Our aim is an onset of strong absorption of 2.007 eV for MgPbP2 (I-42d), within 0.005 eV. The setting to vary is the strain along [001] under uniaxial stress, and each run is an HSE06 calculation in VASP 6.6.1. Runs can be done at 0, +0.8, +1.6 and +2.4 %, but not at any setting in between or beyond.

We start at 0 % and get 2.059 eV. Starting at one end of the range gave a value above what we want. From here the search can only go one way, so we try +0.8 %. The result is 2.031 eV. A linear estimate from the last two runs points to about +1.49 %. We use +1.6 %, the nearest setting we can run, and obtain 2.005 eV. That meets the target of 2.007 eV. The search is complete after three runs.